Our task concerns HfSnSe2S2 (P2/m). We look for the biaxial strain in the (100) plane at which its mean nearest-neighbour distance is 2.6066 Å, within 0.0006 Å. The calculations use PBE+D3(BJ) and run in VASP 6.6.1. Only the following settings can be chosen for a run: -0.5, 0, +0.5 and +1 %.

At 0 %, the first calculation yields 2.6101 Å. The current value is too high. Here the physics helps, since stretching a crystal usually moves its atoms apart. The next setting is therefore -0.5 %. It gives 2.6062 Å. The result is close enough to the target of 2.6066 Å. We can stop the search now. If we interpolate between the runs, we can go one step further. Exactly 2.6066 Å would be reached near -0.449 %.